Finding the share of S replaced by Se that gives SnS2 (Fd-3m) the wanted formation energy

So here's the problem: for SnS2 (Fd-3m), what share of S replaced by Se gives a formation energy of -0.3440 eV/atom, to within 0.0010 eV/atom? We'll work it out with SevenNet-l3i5 calculations in SevenNet 0.13.0. Runs exist for 0, 25, 62.5, 75 and 100 %. Those are the only settings we can pick from.

We start at 25 % and get -0.3584 eV/atom.

That's under the target, and a single run doesn't show the direction. So we try 62.5 %, and that gives -0.3434 eV/atom. So the result falls within the tolerance, and the search is finished after two runs.